We want the volume per atom of SnSiO4 (P312) to be 20.274 Å³, within 0.080 Å³, and vary the biaxial strain in the (0001) plane to get there. The calculations use CHGNet 0.3.0 in the chgnet package. Possible runs are restricted to the settings -3, -1.5, 0, +1.5 and +3 %.

We start at 0 % and obtain 19.928 Å³. Current value: too low. Because stretching a crystal usually gives it more volume, the search moves toward +1.5 %. Result: 20.288 Å³. With this, the target 20.274 Å³ is met within the tolerance. The search is complete.